Which of these 11 crystals of space group P-6m2 that contain tin has a mean nearest-neighbour distance of 2.56 Å, within 0.02 Å? To find out, we calculate the mean nearest-neighbour distance candidate by candidate, with SevenNet-0 in SevenNet.

The table below lists the mean atomic mass of each candidate, which is already known.

| candidate | mean atomic mass (u) |
|---|---|
| In2CdSnO6 | 55.68 |
| Ni3CuSn2 | 79.51 |
| Co4GeSn | 71.18 |
| MgIn2SnO6 | 46.86 |
| Co4SnP | 64.24 |
| In2CuSnO6 | 50.79 |
| Cu5Sn3 | 84.23 |
| GaCu6Sn | 71.21 |
| Ti6AlSn | 54.11 |
| MgSnN2 | 42.76 |
| GeSnO4 | 42.56 |

In earlier results for crystals of space group P-6m2 that contain tin, crystals whose mean atomic mass is higher mostly have a mean nearest-neighbour distance that is larger. This gives us a reasonable order in which to try the candidates.

The first candidate is MgIn2SnO6, and its mean nearest-neighbour distance comes out as 2.05 Å. The result is below the target. We therefore choose a candidate with a higher mean atomic mass, namely Co4GeSn at 71.18 u, and obtain 2.42 Å. A linear estimate gives a mean atomic mass of about 80.38 u. Among the remaining candidates, Ni3CuSn2 comes closest at 79.51 u. It gives 2.56 Å. This crystal is the one we were looking for, so the search ends here.